Among 13 films that contain strontium, the search is for a crystal with an ionisation energy of 2.2 eV, allowing 0.2 eV. Each candidate's ionisation energy is computed in turn with HSE06 in VASP 6.6.1. The geometries were not optimised in these calculations but taken from an earlier relaxation with PBE.

Earlier calculations provide the band gap of each candidate, as listed below.

```
candidate           crystal structure                     film  band gap (eV)
Sr3H4Br2(111)                       –  10 Å, Br at the surface          3.000
Sr3Cl2F4(111)                       –  10 Å, Cl at the surface          6.791
SrMg2N2(11-20)                  P-3m1                    5.5 Å          0.882
Sr3H4Cl2(111)                       –  10 Å, Cl at the surface          3.075
Sr2NF(11-20)                     R-3m                    7.6 Å          1.173
SrCaTeS(11-20)                    R3m                   11.0 Å          2.437
Sr3Ca6BiSb2P3(110)                  –   9 Å, Sb at the surface          0.821
SrMgTeSe(11-20)                   R3m                    4.3 Å          2.857
SrO(001)                    rock salt                   13.0 Å          3.417
SrZrO3(100)                      Pnma                    5.9 Å          4.547
Cs5Sr2BiSb2(100)                 I4mm                   12.0 Å          0.470
SrSb2O6(11-20)                  P-31m                    8.0 Å          3.459
SrH2(111)                           –   10 Å, H at the surface          2.590
```

The choice of candidates is guided by a trend seen in earlier results for films that contain strontium, in which a larger band gap is mostly accompanied by a higher ionisation energy. The first candidate is Sr2NF(11-20), whose ionisation energy comes out as 2.8 eV. The result exceeds the target, and the search turns to a smaller band gap. The choice is Sr3Ca6BiSb2P3(110), at 0.821 eV, which yields 3.8 eV. The outcome for Sr3Ca6BiSb2P3(110) runs against the rule of thumb and takes the value away from the target. Other factors besides the band gap must play a part, and the search continues. Since the value is too high, the next candidate should have a smaller band gap. Cs5Sr2BiSb2(100), with 0.470 eV, gives 2.3 eV. The result identifies this crystal as the one sought, which concludes the search.